# Matching a wanted maximum zone-centre phonon frequency without LO shift across crystals that contain gallium

We search 11 crystals that contain gallium for a maximum zone-centre phonon frequency without LO shift of 753.3 cm⁻¹, allowing 10.0 cm⁻¹. One candidate at a time is calculated with PET-MAD-S 1.6+D3(BJ) in UPET. Table: bulk modulus for each candidate, taken from earlier calculations.

| candidate | bulk modulus (GPa) |
|---|---|
| YScGaN3 (Pmmm) | 189 |
| GaInSeS (Cm) | 32 |
| GaInSb2 (P3m1) | 46 |
| YGa2N3 (P-3m1) | 215 |
| ScAlGaN3 (I4mm) | 232 |
| AlGa4P5 (I-4) | 82 |
| Ga3In2N5 (C2) | 170 |
| Al3Ga2As5 (R3m) | 69 |
| Sc4GaN5 (I4/mmm) | 209 |
| Ga3In3Sb2P4 (Cm) | 63 |
| Ga5Sb2P3 (R3m) | 67 |

The choice of candidate rests on a trend from earlier results for crystals that contain gallium. Those with a higher bulk modulus mostly show a higher maximum zone-centre phonon frequency without LO shift. First comes GaInSb2, whose maximum zone-centre phonon frequency without LO shift is 208.9 cm⁻¹. This is too low, so the next candidate has a higher bulk modulus: YGa2N3, at 215 GPa. It gives 672.6 cm⁻¹. Too low, so we move to a higher bulk modulus. For ScAlGaN3, with 232 GPa, the result is 751.9 cm⁻¹. Its value matches the target of 753.3 cm⁻¹ within the tolerance, so this is the crystal we were looking for.